The goal is the share of Zr replaced by Hf at which ZrTaN2 (P-6m2) has a lattice parameter c of 5.4878 Å, to within 0.0020 Å. Runs use PET-OMAD-S in UPET. Runs are restricted to 0, 33.3, 66.7 and 100 %, and no other settings can be requested.

At 33.3 %, the calculation gives 5.4974 Å.

That is too high, and one run does not show which way to go, so a second run is made at 66.7 %. It gives 5.4865 Å. The result lies within the tolerance, and the search ends after two runs.